This search goes through 15 point defects in crystals that contain silicon, calculating one substitution energy at a time with PBEsol in VASP 6.6.1, until one comes within 0.100 eV of 1.887 eV. The table below collects the change in volume per atom of the candidates, taken from earlier calculations.

```
candidate  crystal structure                                                                defect  change in volume (%)
Si3Ge                   Pmma                                            Ga-doped, cell of 32 atoms                 0.445
TlPt5Si               P4/mmm  Pb-doped, +2.25% biaxial strain in the (001) plane, cell of 28 atoms                 0.185
SiC                   P6_3mc                                             P-doped, cell of 48 atoms                −0.455
Zr3TiSi4                  Pm                                            Al-doped, cell of 32 atoms                 0.738
SrSiO3      cubic perovskite                                            Ga-doped, cell of 40 atoms                 2.674
CoWSi4                P4/mmm                                            Mn-doped, cell of 24 atoms                −0.018
Mg2TiSiO6                 R3                                            Ga-doped, cell of 40 atoms                 2.460
Ga4SiPb                  R3m                                            Cd-doped, cell of 24 atoms                −1.664
TaSi2                 P6_422                                            Sb-doped, cell of 27 atoms                 2.342
LaCoCuSi2              I-4m2                                            Zn-doped, cell of 25 atoms                 1.155
Si7Sn                   P3m1                                            As-doped, cell of 32 atoms                −1.413
Si7C                      R3                                            Sb-doped, cell of 32 atoms                 2.089
TaNbSi4                   P2                                            Hf-doped, cell of 36 atoms                 0.720
Si4Ge                    R3m                                            Sn-doped, cell of 30 atoms                 1.610
Si2N2O                Cmc2_1                                            Al-doped, cell of 30 atoms                 2.170
```

Among point defects in crystals that contain silicon, earlier results suggest that the substitution energy is mostly higher when the change in volume per atom is larger. The search makes use of this trend.

First, we calculate Cd-doped Ga4SiPb. The result is −0.069 eV.

The value lies below the target. We therefore choose a crystal with a larger change in volume per atom, namely Pb-doped TlPt5Si (0.185 %), which gives −0.359 eV.

Here the rule of thumb fails: the result for Pb-doped TlPt5Si lies further from the target. Other things besides the change in volume per atom matter, and we go on. Since the result is below the target, we look for a larger change in volume per atom. Sb-doped TaSi2, at 2.342 %, gives 1.839 eV.

This crystal is the one we were looking for, so the search ends after three runs.